The search covers 10 crystals that contain caesium and looks for a band gap of 3.50 eV within 0.10 eV. Each candidate is calculated in turn with PBEsol in FLEUR. Crystal structures come from a prior relaxation with r2SCAN. The following table gives the mean atomic mass of every candidate, known in advance.

| candidate | structure | mean atomic mass (u) |
|---|---|---|
| Cs2SnPbCl6 | Fm-3m | 80 |
| Cs2KInI6 | Fm-3m | 118 |
| CsF | rock salt | 76 |
| CsLiNb2O6 | P4/mmm | 42 |
| Cs3KAu4 | Im-3m | 153 |
| Cs2AgSbBr6 | Fm-3m | 97 |
| CsLuSeS | P2/m | 105 |
| Cs2LiBiCl6 | Fm-3m | 69 |
| Cs2NaBiCl6 | Fm-3m | 71 |
| CsLuS2 | R-3m | 93 |

Among crystals that contain caesium, earlier results show that a higher mean atomic mass mostly goes with a smaller band gap. This guides the choice of candidates.

The search starts with Cs2AgSbBr6, whose band gap comes out as 0.73 eV. The result lies below the target, so the search moves to a lower mean atomic mass. Cs2LiBiCl6, at 69 u, gives 3.52 eV. The crystal therefore meets the target 3.50 eV, which completes the search.